Goal: a density of 2.95 g/cm³ for Mg2Pb (antifluorite), within 0.20 g/cm³, by choice of share of Pb replaced by Si. The runs are done with PBEsol in VASP. The calculations can be set up for the following settings and no others: 0, 25, 50, 75 and 100 %.

At 100 %, the first calculation yields 2.01 g/cm³. The first result, taken at an end of the range, was too low. This leaves only one direction open. Running with 75 % gives 3.01 g/cm³.

The value is close enough to the target, so the search ends after two runs. Interpolated between the runs, 2.95 g/cm³ corresponds to about 76.5 %.